**Protocol: the thickness of a film with (0001) faces needed for a target mean nearest-neighbour distance of WMo2 (CdI2 type)**

Using MACE with MACE-MPA-0, I determine at which thickness of a film with (0001) faces the mean nearest-neighbour distance of WMo2 (CdI2 type) is 2.62 Å, to within 0.01 Å. The protocol allows runs at 5.4, 8.2, 10.9 and 13.6 Å and at no other settings.

Run 1 is at 5.4 Å. It gives 2.54 Å. The first run, at the extreme end of the available settings, gave a result that was too low, so only the settings on one side of it remain. I continue with 10.9 Å, which gives 2.65 Å. Between 5.4 Å and 10.9 Å the target is crossed, so I choose 8.2 Å next. The result is 2.62 Å. This is within the tolerance, so I stop here.